**Finding the right biaxial strain in the (001) plane for a chosen in-plane stress in KNaPt4Se3S3 (Cm)**

We want the biaxial strain in the (001) plane at which KNaPt4Se3S3 (Cm) has an in-plane stress of 1.6 GPa, to within 0.2 GPa, and we find it with PBE calculations in GPAW 26.7.0. The choice is limited to the settings that can actually be calculated, namely -1.6, -0.8, +0.8 and +1.6 %.

A first calculation at -0.8 % yields -0.8 GPa. Physics gives a clear hint here, since more stretching needs more tensile stress. As the value so far is too low, the next step is +0.8 %, which yields 0.8 GPa. On a straight line through the last two points, the target sits at about +1.60 %. The closest setting available is +1.6 %, with a result of 1.5 GPa. With this result inside the tolerance, the search is complete after three runs.